The task is to find, among 16 films that contain antimony, a crystal whose work function is 4.0 eV within 0.1 eV. I run PBEsol in Quantum ESPRESSO 7.5 for one candidate after another. Earlier calculations give the mean nearest-neighbour distance for each candidate, as listed here.

```
candidate          crystal structure                     film  mean nearest-neighbour distance (Å)
In2SbP(11-20)                   R-3m                    5.9 Å                                 2.71
NiCuSb2(11-20)                 P-3m1                    6.1 Å                                 2.53
Ca3Co6Sb2As4(101)                  –  11 Å, Sb at the surface                                 2.42
In2SbN(11-20)                    R3m                    7.8 Å                                 2.31
La2Sb(100)                    I4/mmm                    4.6 Å                                 3.18
B5Sb2AsP2(11-20)                 R3m                    5.2 Å                                 1.99
CuAuSb2(10-10)                 P-3m1                   11.1 Å                                 2.64
YSb(110)                   rock salt                    6.5 Å                                 3.01
Na2LiSbO4(11-20)               P-6m2                    9.0 Å                                 1.99
AuSb2(001)                      Pa-3                    6.7 Å                                 2.71
ZnNiSb(110)             half-Heusler                    4.1 Å                                 2.40
CrPdSbP(10-10)                     –    7 Å, P at the surface                                 2.49
Cu2Ag2SnSb(001)                    –  13 Å, Sb at the surface                                 2.69
GaInBiSb(11-20)                  R3m                    6.8 Å                                 2.74
CrPdSb2(10-10)                 P-3m1                    7.1 Å                                 2.67
SrCu2Sb2(100)                 P4/nmm                    9.1 Å                                 2.70
```

To pick candidates, I rely on what earlier results show for films that contain antimony: those with a larger mean nearest-neighbour distance mostly have a smaller work function. I begin the search with In2SbN(11-20) and obtain 4.2 eV. Too high. The next candidate should have a larger mean nearest-neighbour distance, so I pick Ca3Co6Sb2As4(101) (2.42 Å), which gives 4.5 eV. This does not follow the rule of thumb: the result for Ca3Co6Sb2As4(101) is further from the target. So mean nearest-neighbour distance is not everything, and the search goes on. Since the value is too high, I move to In2SbP(11-20), whose mean nearest-neighbour distance is larger at 2.71 Å. The result is 4.2 eV. A straight line through the last two results puts the target at a mean nearest-neighbour distance of about 2.90 Å. Of the candidates left, YSb(110) comes nearest (3.01 Å), and it gives 4.0 eV. With this result I have found the crystal I was looking for.